We're looking through 10 crystals of space group Imm2 that contain phosphorus for a Young's modulus of 99.89 GPa, with a tolerance of 7.00 GPa. The Young's modulus of each candidate is calculated with PET-MAD-S 1.6 in UPET as we go. We can write down the volume per atom for each candidate, since earlier calculations already give it:

| candidate | volume per atom (Å³) |
|---|---|
| Ta2AsP | 16.508 |
| In3AsPN | 22.637 |
| Ga3AsPN | 17.656 |
| Ga2In3As2P3 | 24.425 |
| Al5As2P3 | 21.449 |
| NbVP2 | 14.650 |
| AlGa2AsP2 | 21.136 |
| AlGaTlP3 | 22.572 |
| Ga3SbAsP | 23.803 |
| Al3AsPN | 17.166 |

Because earlier results for crystals of space group Imm2 that contain phosphorus show a larger volume per atom mostly paired with a lower Young's modulus, the volume per atom guides which candidate to try.

Our first calculation is for Al5As2P3, which comes to 111.07 GPa. The result exceeds the target, and the search turns to a larger volume per atom. The choice is AlGaTlP3, at 22.572 Å³, which yields 100.27 GPa. So the search ends at AlGaTlP3, with 100.27 GPa, after two runs.